Using rev-vdW-DF2 in VASP, I looked for the shear strain between [11-20] and [0001] at which the mean nearest-neighbour distance of Ge2Sb2Te5 (P-3m1) equals 2.9906 Å to within 0.0020 Å. The settings available to me were limited to 0, +1.8, +3.6 and +5.4 %.

I started at +5.4 % and got 2.9680 Å. Because I had started at an extreme setting and fallen short, there was only one direction left to go. I moved to +3.6 % and obtained 2.9776 Å. By a straight line through the last two points, the target should lie around +1.2 %. At +1.8 %, the nearest setting, the result is 2.9895 Å. That result lies within the tolerance, so three runs were all it took.